Crystals of three elements: selection by minimum optical phonon frequency

Which of 11 crystals of three elements has a minimum optical phonon frequency of 123 cm⁻¹, within 4 cm⁻¹? The minimum optical phonon frequency is calculated for one candidate at a time with PET-OMat-S+D3(BJ) in UPET. Earlier calculations give the bulk modulus of every candidate, as set out in the following table.

| candidate | structure | bulk modulus (GPa) |
|---|---|---|
| WMo2Se6 | Cm | 55.10 |
| Mg2SnBr6 | C2/m | 16.91 |
| WMo2Si6 | C222 | 223.28 |
| Ca6SeS5 | P-62m | 57.57 |
| GeSnO4 | Cmmm | 196.93 |
| Bi3TeSe2 | P-3m1 | 38.53 |
| MgGeAs2 | Pna2_1 | 56.67 |
| InBiSe3 | P2_1/m | 35.27 |
| Cd4SnS6 | Cc | 37.08 |
| GaInS2 | P3m1 | 32.59 |
| Cd6TeS5 | P31m | 54.34 |

Within crystals of three elements, earlier work shows that a higher minimum optical phonon frequency is mostly found together with a higher bulk modulus, and candidates are chosen accordingly.

1. For WMo2Se6, the first candidate, the minimum optical phonon frequency comes out at 88 cm⁻¹.
2. The result falls short of the target. The next candidate is therefore Ca6SeS5, whose bulk modulus is higher at 57.57 GPa, and it yields 124 cm⁻¹.

As the value meets the target of 123 cm⁻¹ within the tolerance, the search ends with this crystal.